The goal is an electron affinity of 3.853 eV, within 0.050 eV, among 14 sheets that contain selenium. The candidates are calculated one by one with r2SCAN+D3(BJ) in GPAW. Below is the mean nearest-neighbour distance of every candidate as obtained in earlier calculations.

```
candidate,form,mean nearest-neighbour distance (Å)
GaSe,"turned 180°, Se over Se",2.446
MoSeS,single layer,2.440
MoSe2,single layer,2.534
GaInSeS,2 layers,2.491
HfSeS,"turned 180°, Se over Hf",2.585
PtSnSe2S2,single layer,2.464
SnSeS,3 layers,2.625
SnSe2,single layer,2.709
Hf2SeS3,single layer,2.561
In2Se3,single layer,2.700
HfTeSe,"parallel, Se over Se",2.740
Bi2TeSe2,2 layers,2.938
BiSbTeSe2,2 layers,2.897
Al2SeS,single layer,2.379
```

To pick candidates, we rely on what earlier results for sheets that contain selenium show: those with a larger mean nearest-neighbour distance mostly also have a larger electron affinity.

The first candidate is GaInSeS, and its electron affinity comes out as 4.224 eV.

Because the result is too high, we choose Al2SeS next, whose mean nearest-neighbour distance of 2.379 Å is smaller. Its value is 3.866 eV.

This crystal meets the tolerance, and the search closes after two runs.